Which of 9 crystals of four elements has an effective hole mass of 0.490 mₑ, to within 0.050 mₑ? Each candidate is calculated in turn with PBE+D4 in VASP. All structures used here had previously been relaxed with PBE.

Earlier calculations give the following band gap for the candidates:

```
candidate   structure  band gap (eV)
MgZn2Cd3S6       P3m1           1.37
AlGaIn2O6       P-6m2           1.66
MgZnCd2O4          Pm           0.54
AlGaIn2O6          R3           1.96
GaTlTeS            Pm           0.31
MgZn3CdO5          Cm           0.75
Na6IBrO2       P4/mmm           1.90
Cd8Te6SeS        Pmm2           0.46
MgCdSeS          P3m1           1.20
```

The choice is guided by earlier results for crystals of four elements: in these, the effective hole mass is mostly larger where the band gap is larger.

First, MgCdSeS is calculated: 0.406 mₑ.

The value is below the target. The next candidate has a larger band gap: MgZn2Cd3S6, at 1.37 eV, which gives 0.491 mₑ.

That matches the target of 0.490 mₑ, and the search stops after two runs.